### Screening of crystals that contain selenium by mean nearest-neighbour distance

Goal: find among 11 crystals that contain selenium one with a mean nearest-neighbour distance of 2.6464 Å within 0.0100 Å. Candidates are calculated one after another using PBEsol in VASP 6.6.1. The mean atomic mass is already known for every candidate:

| candidate | mean atomic mass (u) |
|---|---|
| MnPdTe2Se2 (P2/m) | 95.8 |
| MgZn3SeS3 (P3m1) | 49.4 |
| Pd4Se5S3 (R3) | 76.4 |
| ZnHg5Te3Se3 (Cm) | 140.7 |
| CoCu2GeSe4 (I-42m) | 71.8 |
| Sr2PtSeO6 (C2/m) | 54.5 |
| Zn3HgSe4 (Cm) | 89.1 |
| KTlSeO (Pmm2) | 84.6 |
| MgHgSe2 (P3m1) | 95.7 |
| Pb6TeSe5 (P-6m2) | 147.1 |
| Na4Mg2SeS3 (Pmm2) | 31.6 |

Earlier results for crystals that contain selenium show a trend. Those with a higher mean atomic mass mostly have a larger mean nearest-neighbour distance. This guides the choice of the next candidate.

Starting candidate: Zn3HgSe4, with 2.4682 Å.

That is too low. Next comes a crystal with a higher mean atomic mass: MgHgSe2, at 95.7 u. It gives 2.6014 Å.

Too low. So the next pick has a higher mean atomic mass. MnPdTe2Se2, with 95.8 u, gives 2.5140 Å.

MnPdTe2Se2 went the wrong way. So the mean atomic mass alone does not decide the result. The search continues. Being below the target, the result calls for a higher mean atomic mass. The next candidate, ZnHg5Te3Se3 at 140.7 u, gives 2.6527 Å.

This crystal fits. The search is complete after four runs.